# Finding the biaxial strain in the (001) plane that gives TiSn3Se2S6 (Cm) a target volume per atom

The target is a volume per atom of 24.0 Å³ for TiSn3Se2S6 (Cm), within 0.1 Å³. We calculate with PET-MAD-S 1.6+D3(BJ) in UPET to locate the biaxial strain in the (001) plane that gives it. Runs are available at -2.4, -1.2, 0, +1.2 and +2.4 % and at no other setting.

We start at −2.4 % and obtain 22.3 Å³.

It is known that stretching a crystal usually gives it more volume. As the present result is too low, the search continues with 0 % and finds 23.1 Å³.

A straight line through the two latest points meets the target near +2.7 %. At +2.4 %, the closest available setting, we obtain 24.0 Å³.

That meets the target of 24.0 Å³ within the tolerance, and the search stops after three runs.

We collect all runs in the following table, in the order in which they are made.

| strain (%) | volume per atom (Å³) |
|---|---|
| −2.4 | 22.3 |
| 0 | 23.1 |
| 2.4 | 24.0 |